This part of the work searches over share of Se replaced by S for WMoSe4 (P-6m2) until its lattice parameter c matches 12.552 Å to within 0.030 Å, using r2SCAN+D3(BJ) calculations in the unnamed plane-wave code. Runs are only possible at 0, 25, 50, 75 and 100 %.

The first run, at 0 %, gives 13.044 Å. A value that is too high from the very end of the range narrows things down to one side. Our next run therefore used 25 %, and it returned 12.868 Å. From the last two points, a straight line hits the target at roughly 70 %. The closest setting on offer is 75 %, with a result of 12.551 Å. That result falls inside the tolerance, which completes the search.